At which pressure does the mean nearest-neighbour distance of Ga4Sn3Pb (I-42m) reach 2.815 Å, within 0.002 Å? To answer this I ran calculations with PBEsol in the unnamed code. Please keep in mind that the runs are restricted to 0, 0.5, 1 and 1.5 GPa.

A first run at 0 GPa gave a value of 2.828 Å. It is known that pressure usually brings the atoms closer together. As the value was too high, the next run used 1 GPa, and the result was 2.812 Å. With the target between the values at 0 GPa and 1 GPa, I chose 0.5 GPa in between. It gave 2.820 Å. I was not able to find a setting that reaches the target. The results for 0.5 GPa and 1 GPa, which are adjacent among the available settings, bracket 2.815 Å without either being within the tolerance. The closest result is that of 1 GPa, 2.812 Å. On a straight line between the two, the target would be reached at about 0.81 GPa.